Selecting by ionisation energy from a set of films that contain indium

Problem: among 15 films that contain indium, find one with an ionisation energy within 0.1 eV of 4.9 eV. Method: HSE06, in VASP, calculating one candidate after another. The atomic positions and cell shapes come from an earlier relaxation with r2SCAN. We start from known values. The band gap of each candidate has been calculated before, and the table shows the results.

| candidate | crystal structure | film | band gap (eV) |
|---|---|---|---|
| Al3GaIn2As3P3(010) | Cm | 12.1 Å | 1.9 |
| AlIn2P2N(11-20) | P3m1 | 5.8 Å | 1.5 |
| GaInAs2(11-20) | P3m1 | 4.1 Å | 2.4 |
| Al2In3As3P2(11-20) | R3m | 8.3 Å | 2.0 |
| AlInP2(100) | Pmn2_1 | 6.0 Å | 1.9 |
| GaInSb2(11-20) | R3m | 9.1 Å | 1.2 |
| YSc2AlInN5(010) | Imm2 | 9.2 Å | 2.1 |
| GaIn4Sb3As2(010) | Cm | 8.9 Å | 1.5 |
| In3SbP2(010) | Imm2 | 12.9 Å | 1.1 |
| InBiTe2(11-20) | R-3m | 4.5 Å | 1.0 |
| GaIn3Sb2As2(010) | Cm | 11.0 Å | 1.1 |
| In3SbAsP(100) | Imm2 | 8.7 Å | 1.3 |
| In5AsP3N(010) | Imm2 | 8.2 Å | 1.0 |
| GaIn2Sb2As(11-20) | P3m1 | 4.4 Å | 1.8 |
| Al2In2P3N(11-20) | P3m1 | 7.7 Å | 1.9 |

Earlier calculations on films that contain indium show that the ionisation energy mostly increases with the band gap. This rule, which we apply only to films that contain indium, guides the choice. A calculation for InBiTe2(11-20) comes first and yields 4.7 eV. The value falls short, which points to a crystal with a larger band gap. For GaInSb2(11-20) (band gap 1.2 eV) the calculation yields 4.9 eV. The result fits the target of 4.9 eV, so this is the crystal we wanted. In all, the search took two runs.